The aim here is to find, among 11 crystals that contain aluminium, one with a shear modulus of 79.2 GPa to within 2.0 GPa. Each candidate is calculated in turn using PET-MAD-S 1.6 in UPET.

The table below summarizes what earlier calculations give for the volume per atom of each candidate.

```
candidate      structure  volume per atom (Å³)
TaNb2AlW4         P4/mmm                 16.54
NbAl5             P6_322                 15.97
AlIn2AsP2          P-3m1                 19.80
AlIn3SbP3           Amm2                 26.49
Sc2AlInN4           Imma                 10.92
AlGa2In3As6         P3m1                 25.62
Al5AsC3           P6_3mc                 13.60
CaAl4PbTe8          P422                 32.27
Al3GaSb3P           Amm2                 26.88
Mg2AlIn             P2/m                 20.85
Al2In8SbAs3P6         Pm                 26.24
```

Looking at earlier results for crystals that contain aluminium, a larger volume per atom usually comes with a lower shear modulus. The search makes use of this.

The search opens with CaAl4PbTe8, and its shear modulus is 13.5 GPa. That is too low, so we turn to a crystal with a smaller volume per atom: AlIn2AsP2, whose volume per atom is 19.80 Å³. It gives 43.5 GPa. Since the result is below the target, the next candidate should have a smaller volume per atom. We pick Al5AsC3 (13.60 Å³), which gives 62.7 GPa. The value falls short, so we move to Sc2AlInN4, with a smaller volume per atom of 10.92 Å³, and obtain 143.8 GPa. The search ended without a match. Going by the results so far and the rule that guided the search, the wanted crystal should have a volume per atom between 10.92 Å³ and 13.60 Å³, but none of the untried candidates falls in that range. The closest result was that of Al5AsC3, at 62.7 GPa.